# Selection among crystals of space group I4/mmm by shear modulus

This section searches 10 crystals of space group I4/mmm for a shear modulus of 25.05 GPa within 4.00 GPa, calculating one candidate at a time with SevenNet-l3i5 in SevenNet 0.13.0. The following table lists the candidates together with their mean nearest-neighbour distance, taken from earlier calculations.

\begin{tabular}{lr}
\hline
candidate & mean nearest-neighbour distance (Å) \\
\hline
Cs2RbI3 & 3.8111 \\
Cd4CF4 & 2.3247 \\
Cs2RbCl3 & 3.4194 \\
Cs2RbF3 & 2.9186 \\
La2ScO2 & 2.7261 \\
Cs2RbBr3 & 3.5843 \\
Ni2IrSi6 & 2.3692 \\
Ti5In2CoN2 & 2.2256 \\
Ba4ZrHf2SnO12 & 2.2717 \\
Zr4TaC5 & 2.3006 \\
\hline
\end{tabular}

In earlier results for crystals of space group I4/mmm, the mean nearest-neighbour distance and the shear modulus mostly move in opposite directions, a larger mean nearest-neighbour distance corresponding to a lower shear modulus. This trend directs the search.

Cs2RbI3 is calculated first and gives 2.51 GPa. The value lies below the target. Choosing a smaller mean nearest-neighbour distance, the next candidate is Cs2RbBr3 at 3.5843 Å, giving 3.13 GPa. Too low a result calls for a smaller mean nearest-neighbour distance. The candidate Cs2RbCl3, at 3.4194 Å, gives 3.62 GPa. Since the value is too low, the search moves to a smaller mean nearest-neighbour distance and takes Cs2RbF3 (2.9186 Å), which yields 10.95 GPa. Being below the target, the result points to a crystal with a smaller mean nearest-neighbour distance. For Ni2IrSi6, with 2.3692 Å, the calculation gives 24.56 GPa. This is the crystal that was looked for, and the search stops here.